# The mean nearest-neighbour distance of Mg2Ge (antifluorite) and the pressure needed to reach a given value

Our aim is to find the pressure at which Mg2Ge (antifluorite) has a mean nearest-neighbour distance of 2.723 Å, within 0.003 Å. To this end we carry out a series of LDA calculations in CP2K. In answering this, we are restricted to the settings at which a run can be made, namely 0, 1.5, 3 and 4.5 GPa.

Starting at 0 GPa, we obtain 2.748 Å. We know that pressure usually brings the atoms closer together. With the current value too high, this points us toward 3 GPa, and the run there gives 2.702 Å. If we draw a straight line through the last two results, it meets the target at roughly 1.6 GPa. We therefore run at 1.5 GPa, the closest setting available, and obtain 2.723 Å. The target is met at 1.5 GPa with 2.723 Å, and the search has taken three runs.